## The biaxial strain in the (110) plane at which Sr2TiSnO6 (P4/m) reaches a given density

At what biaxial strain in the (110) plane does the density of Sr2TiSnO6 (P4/m) come to 5.70 g/cm³, within 0.01 g/cm³? This is answered by calculations with PBE, carried out in VASP 6.6.1. The data set contains runs for -2.25, -1.5, -0.75 and 0 %, and for no other settings.

The search starts at 0 %, where the result is 5.59 g/cm³. Because stretching a crystal usually lowers its density, a value that is too low tells us which side to search next. The next setting is -0.75 %, with a result of 5.64 g/cm³. A straight line through the last two runs reaches the target at about -1.65 %. The nearest available setting is -1.5 %, which gives 5.70 g/cm³. Since this falls within the tolerance, the search is complete.